## Setting the uniaxial stress of Ti2SiGe3 (C2) by strain along [001] under uniaxial stress

Which strain along [001] under uniaxial stress gives Ti2SiGe3 (C2) a uniaxial stress of 2.16 GPa? A deviation of up to 0.20 GPa is accepted. The uniaxial stress is calculated with PET-MAD-S 1.6 in UPET 0.3.1. Runs are possible only at -1, -0.5, +0.5 and +1 %.

The first setting tried is +0.5 %. It yields 1.11 GPa. So far the result is too low. We know that more stretching needs more tensile stress. That points to +1 %, which gives 2.26 GPa. Close enough to the target of 2.16 GPa. The search ends after two runs. For exactly 2.16 GPa, interpolation suggests about +0.957 %.